The aim is to find the strain along [110] under uniaxial stress at which the Fermi velocity of TiGa3 (I4/mmm) reaches 5.587 ×10⁵ m/s, to within 0.020 ×10⁵ m/s. The Fermi velocity is calculated with PBEsol in SIESTA 5.4.2. Each structure had first been relaxed with PBE. Calculations are available only at the following settings: -3, -2, -1 and 0 %.

The first run, at -3 %, gives 5.871 ×10⁵ m/s. With the first value too high at an end of the available range, all remaining settings lie on one side of it. Next comes -2 %, at which the result is 5.732 ×10⁵ m/s.

A straight line through the last two runs reaches the target at about -1.0 %. The nearest available setting is -1 %, which gives 5.593 ×10⁵ m/s. This is within the tolerance, and the search ends after three runs.